We search 9 crystals that contain aluminium for a minimum direct gap of 2.070 eV, within 0.100 eV, calculating one candidate at a time with SCAN in GPAW 26.7.0. The calculations use crystal structures that had already been relaxed with another method, LDA. The following list gives the known mean atomic mass for all candidates.

| candidate | structure | mean atomic mass (u) |
|---|---|---|
| ScAlGa2O6 | R3 | 31 |
| AlGa4In3P8 | R3m | 56 |
| LaAl2BiO6 | P4/mmm | 50 |
| AlGa4In3As8 | R3m | 78 |
| YScAlN3 | P3m1 | 34 |
| AlGaIn4As6 | P3m1 | 84 |
| LuAl2BiO6 | P4/mmm | 53 |
| ScAlInN3 | P3m1 | 38 |
| ScAlGa2Se6 | R3 | 69 |

For crystals that contain aluminium, earlier results indicate that the mean atomic mass and the minimum direct gap mostly move in opposite directions, with a higher mean atomic mass going with a smaller minimum direct gap. We let this guide the search.

Beginning with ScAlGa2Se6, we find a minimum direct gap of 1.218 eV. That is too low, so the next candidate should have a lower mean atomic mass: LuAl2BiO6, with 53 u, which gives 3.124 eV. A linear estimate based on the last two results gives a mean atomic mass of about 62 u, and AlGa4In3P8, with 56 u, is closest among the remaining candidates. Its result is 1.481 eV. After three runs, the search stops without finding the crystal it was meant to find. The rule behind the search and the values obtained so far place the wanted mean atomic mass between 53 u and 56 u, but no remaining candidate has a mean atomic mass in that range. Of the crystals computed, AlGa4In3P8 came closest, with 1.481 eV.